Our task is to find the biaxial strain in the (0001) plane at which Ru2B3 (P6_3/mmc) has a strain normal to the plane of −0.193 %, within 0.040 %. We shall do this by running PBEsol calculations in CP2K 2026.2. You cannot pick any setting you like, though. A run can be carried out at -1, -0.5, +0.5 and +1 % only.

The first run, at +1 %, gives −0.407 %.

With the value currently too low, we can use the fact that a crystal that is stretched in a plane usually gets thinner across it. This points us to −0.5 %, which gives 0.212 %.

A straight line through the last two runs reaches the target at about +0.48 %. The nearest setting available is +0.5 %, which gives −0.204 %.

This is near enough to −0.193 %, so we stop after three runs.